### HfAl2PbO6 (P4/mmm): finding the pressure for a given lattice parameter c

We seek the pressure at which HfAl2PbO6 (P4/mmm) has a lattice parameter c of 7.4450 Å (tolerance 0.0040 Å). The lattice parameter c is calculated with PET-OMat-S+D3(BJ), using UPET 0.3.1. The available settings are 0, 2, 4 and 6 GPa. Runs cannot be performed anywhere else.

We start at 4 GPa and obtain 7.3917 Å.
So far the result is too low, and pressure usually shortens the lattice parameters. This points to 0 GPa, where we obtain 7.4424 Å.
The result agrees with the target of 7.4450 Å within the tolerance, so no further runs are needed.